# The biaxial strain in the (001) plane at which Zn3Te2S (C222) reaches a target strain normal to the plane

We ask at which biaxial strain in the (001) plane the strain normal to the plane of Zn3Te2S (C222) reaches 2.75 %, within 0.30 %. We answer this with PBEsol calculations in VASP 6.6.1. Calculations are available only at -2.4, -1.2, +1.2 and +2.4 %.

The first run, at -1.2 %, gives 1.36 %. The current result is too low. It is known that a crystal that is stretched in a plane usually gets thinner across it. This points to -2.4 %, which yields 2.70 %. This agrees with the target within the tolerance, and the search ends.